Setting the thickness of a film with (110) faces to hit a target electron affinity for HgTe (zinc blende)

I looked for the thickness of a film with (110) faces at which HgTe (zinc blende) has an electron affinity of 4.130 eV, within 0.040 eV. The runs used PBE in PySCF 2.15.1. Keep in mind that the settings are limited to 4.7, 7, 9.4 and 11.7 Å.

The starting point was 4.7 Å, which gave 3.496 eV.

My first run was at an end of the range. The value came out too low. That leaves settings on one side only, so I moved to 9.4 Å. It gives 4.143 eV. This lies within the tolerance of the target. The search took two runs.